H4C8N (P-1): the pressure that gives a density of 1.540 g/cm³ within 0.010 g/cm³ is sought. Each run uses HSE06+D3(BJ) in VASP 6.6.1. The grid of settings is fixed at 0, 1, 2 and 3 GPa, so every run has to use one of these.

Starting at 0 GPa: 1.435 g/cm³. Current result: too low. Because pressure raises the density, 1 GPa is the setting to try next. The run gives 1.537 g/cm³. That meets the target of 1.540 g/cm³ within tolerance. Search closed after two runs.